AlGa5As6 (Cm): finding the biaxial strain in the (001) plane that gives the wanted strain normal to the plane

At what biaxial strain in the (001) plane does the strain normal to the plane of AlGa5As6 (Cm) reach -0.9 %, within 0.1 %? We answer this with CHGNet 0.3.0 calculations in the chgnet package. Pick from -1, -0.5, +0.5 and +1 %. Those are the only settings we can run.

At +1 %, the first run gives -1.5 %. With the value too low, we look to what we know: a crystal that is stretched in a plane usually gets thinner across it. This points to +0.5 %, which gives -0.9 %. That falls within the tolerance. We are done after two runs.